Ionisation energy among films that contain oxygen

The question addressed here is which of 13 films that contain oxygen has an ionisation energy of 6.44 eV, within 0.20 eV. The ionisation energy is calculated for one candidate at a time with PBEsol in VASP 6.6.1. The table below lists the band gap of every candidate, taken from earlier calculations.

| candidate | crystal structure | film | band gap (eV) |
|---|---|---|---|
| ZrO2(100) | – | 9 Å, Zr at the surface | 3.023 |
| Sc2O3(11-20) | R3m | 5.1 Å | 3.480 |
| MgTa2O6(100) | P4_2/mnm | 4.7 Å | 3.298 |
| TiGeO4(010) | Cmmm | 12.9 Å | 1.340 |
| La2SO2(10-11) | P-3m1 | 12.4 Å | 2.841 |
| MgWO4(001) | P2/c | 7.4 Å | 2.793 |
| CaLi2GeO4(100) | I-42m | 10.3 Å | 3.579 |
| MgGaInO4(11-20) | R3m | 8.4 Å | 1.788 |
| MgZn2O3(010) | Imm2 | 19.4 Å | 1.481 |
| Mg3ZnO4(11-20) | R-3m | 7.5 Å | 1.333 |
| CsAuO(100) | Cmcm | 11.6 Å | 1.294 |
| SrCaO2(11-20) | P-6m2 | 8.5 Å | 1.070 |
| YAsO4(001) | I4_1/a | 8.4 Å | 3.699 |

For films that contain oxygen, the band gap and the ionisation energy have been found to rise together in most cases, which informs the selection of the next candidate.

The initial candidate, Mg3ZnO4(11-20), gives a value of 4.66 eV. The value lies below the target. The next candidate is therefore MgWO4(001), with a larger band gap of 2.793 eV, and its calculation yields 6.92 eV. The value lies above the target. The next candidate is therefore MgGaInO4(11-20), with a smaller band gap of 1.788 eV, and its calculation yields 6.03 eV. Taken together with the guiding rule, the results place the band gap of the desired crystal between 1.788 eV and 2.793 eV, in keeping with the target of 6.44 eV. No candidate yet to be examined has a band gap in this range, and the search therefore concluded without a result. Of the crystals computed, MgGaInO4(11-20) came closest, with 6.03 eV.